For Pd (fcc), I searched for the share of Pd replaced by Ru that gives a shear modulus of 94.3 GPa within 9.0 GPa, using PET-OMAD-S in UPET 0.3.1. Only 0, 25, 50, 75 and 100 % can be run, and nothing in between.

The initial calculation at 50 % gives 127.7 GPa. That is too high, and one run does not show which direction helps, so I ran 75 % as well: 168.4 GPa.

From a linear estimate the target lies at about 29 %, so next is 25 %, the closest available. It gives 99.3 GPa. That is close enough to 94.3 GPa to be within the tolerance, so no further runs are needed.